## The density of CdSe (wurtzite) as a function of the share of Se replaced by Te

We want to find the share of Se replaced by Te at which the density of CdSe (wurtzite) reaches 5.775 g/cm³, within 0.007 g/cm³. To answer this, we run PET-OMAD-S calculations in UPET. Calculations can be run only at the settings 0, 25, 50, 75 and 100 %.

Our starting point is 0 %. There the result is 5.644 g/cm³.

Since the first run sat at an extreme setting and gave too low a value, only one direction is left to search. The next run used 50 %. It gave 5.758 g/cm³.

Since the last step went the right way without going far enough, we take 75 %, further along. It yields 5.791 g/cm³.

Since the neighbouring settings 50 % and 75 % give results on either side of the target of 5.775 g/cm³, and both fall outside the tolerance, the search cannot succeed with the settings available. The nearer result belongs to 75 %, at 5.791 g/cm³. Linear interpolation between the two suggests a setting of about 63 %.

All runs described above are summarised in the next table, in the order in which they were made.

```
share replaced (%)  density (g/cm³)
0                             5.644
50                            5.758
75                            5.791
```